Target: a mean nearest-neighbour distance of 2.74 Å for SbSeI (Pnma), with a tolerance of 0.01 Å. We vary the share of Se replaced by S and calculate each case with PET-MAD-S 1.6+D3(BJ) in UPET. Only 0, 25, 50, 75 and 100 % are possible settings for a run here.

Starting from 25 %, we obtain 2.77 Å.

That is too high. One run does not tell us which way to go, so we try 50 % next and get 2.74 Å.

That is within the tolerance, so the search stops here.